### Minimum direct gap of SiO2 (P3_221) as a function of biaxial strain in the (0001) plane

Goal: find the biaxial strain in the (0001) plane at which the minimum direct gap of SiO2 (P3_221) reaches 6.936 eV, within 0.010 eV. Calculations with r2SCAN in the unnamed code are used to answer this. Only -2, -1, 0, +1 and +2 % are available as settings for the runs.

First run at 0 %: 6.884 eV. This falls short of the target, but a single result does not fix the direction, so the second calculation is placed at -1 %. It comes out at 6.936 eV. That is within tolerance, so the search stops here.